## Biaxial strain in the (10-10) plane and the volume per atom of SiGe9 (R3m)

Target: a volume per atom of 23.737 Å³ (within 0.100 Å³) for SiGe9 (R3m). The biaxial strain in the (10-10) plane is varied and each setting is calculated with PBE in VASP 6.6.1. The answer is limited to the computed settings, which are -1.5, 0, +1.5 and +3 %.

At 0 %, the starting point, the result is 23.437 Å³. The current result is too low, and stretching a crystal usually gives it more volume. The search therefore moves to +1.5 %. This gives 23.976 Å³. Settings 0 % and +1.5 % are adjacent and their results enclose the target of 23.737 Å³. Neither lies within the tolerance, so the search ends without a match. The nearest result is 23.976 Å³, from +1.5 %. Interpolating linearly gives about +0.8 %.